Searching crystals that contain oxygen for a target Young's modulus

The aim is to find, among 13 crystals that contain oxygen, one with a Young's modulus of 125.69 GPa (tolerance 3.00 GPa). Candidates are calculated one by one using MACE-MPA-0+D3(BJ) in MACE.

The table below lists the formation energy of each candidate, taken from earlier calculations.

| candidate | structure | formation energy (eV/atom) |
|---|---|---|
| Ca2TiSnO6 | R3 | -2.9140 |
| Lu2Si2O7 | P2_1/m | -3.4930 |
| PbGeO3 | R32 | -1.4231 |
| YAl2InO6 | Cm | -2.9575 |
| MgSiAs2O8 | Amm2 | -1.8445 |
| LaScAl2O6 | P-3m1 | -3.3311 |
| LaYTaNbO8 | C2 | -3.3876 |
| LuYO3 | R3c | -3.8358 |
| Zr3HfO8 | Cm | -3.5431 |
| Hf3SnO8 | P-43m | -3.2698 |
| Pb2CO6 | C2 | -1.0657 |
| Ba2ZrSnO6 | P4/mmm | -2.9717 |
| HfIn2SiO7 | Cm | -2.5844 |

Earlier results for crystals that contain oxygen show that those with a higher formation energy mostly have a lower Young's modulus, and this guided the choice of candidates.

The search begins with PbGeO3, whose Young's modulus comes out at 110.28 GPa. Too low. Moving to a lower formation energy, the search takes MgSiAs2O8, at -1.8445 eV/atom, which returns 97.38 GPa. The rule of thumb fails for MgSiAs2O8: its result is further from the target than before. Formation energy therefore cannot be the only factor, and the search continues. With the result too low, the next choice is HfIn2SiO7, which has a lower formation energy (-2.5844 eV/atom). The calculation gives 109.02 GPa. On a linear estimate the target corresponds to a formation energy of about -3.6440 eV/atom. Among those left, Zr3HfO8 lies closest with -3.5431 eV/atom. Its result is 125.22 GPa. As this is close enough to the target of 125.69 GPa, no further crystals were examined.